The 10 crystals of three elements considered here are calculated one at a time with PBEsol in VASP, until one gives a formation energy of -0.61 eV/atom within 0.10 eV/atom. The candidates and their known mean atomic masses are listed here.

```
candidate  structure  mean atomic mass (u)
WSiGe           Pmmn                  94.9
Zr3CN            R3c                  59.9
HfSnO4          P2/c                  60.2
ScBO3           R-3c                  20.8
Sr3Tc2O8        R-3m                  45.0
NiAsS          P2_13                  55.2
ZrTiSi2         Cmmm                  48.8
Mn2CoIr         C2/m                  90.3
Cu2P2Se7        C2/m                  67.4
Zn3CdO4        I-42m                  46.6
```

In earlier results for crystals of three elements, those with a higher mean atomic mass have mostly shown a higher formation energy. The search makes use of this.

The first calculation, for NiAsS, yields -0.42 eV/atom.

The value lies above the target, so ZrTiSi2, whose mean atomic mass of 48.8 u is lower, is calculated next, giving -0.60 eV/atom.

This crystal meets the target within the tolerance and is the one sought, found after two runs.